# Search of crystals of space group Pnma that contain oxygen for a given volume per atom

Goal: among 14 crystals of space group Pnma that contain oxygen, find one with a volume per atom of 9.4 Å³, within 0.3 Å³. Volume per atom is calculated one candidate at a time with rigid-ion Morse in LAMMPS 22 Jul 2025.

Available beforehand: mean atomic mass for every candidate.

```
candidate	mean atomic mass (u)
CaTiO3	27.19
Al2SiO5	20.26
Al2SnO5	31.58
CaZrO3	35.86
MgGeO3	28.99
ZnSiO3	28.29
SrZnO2	46.25
GdScO3	50.04
SrCaO2	39.92
Ba2SiO4	52.39
ZnGeO3	37.20
ZnSnO3	46.42
Ba2GeO4	58.76
Al2GeO5	25.82
```

Guide for the selection: in earlier results for crystals of space group Pnma that contain oxygen, mean atomic masses and volumes per atom mostly rise together.

1. First candidate: ZnSiO3. Volume per atom: 8.6 Å³.
2. The result is below target, so Al2SnO5, with a higher mean atomic mass of 31.58 u, is next. It gives 11.4 Å³.
3. Linear estimate: mean atomic mass near 29.23 u. MgGeO3, at 28.99 u, is nearest among those left and gives 9.4 Å³.

The result is close enough to 9.4 Å³, so this crystal is the one. Search finished.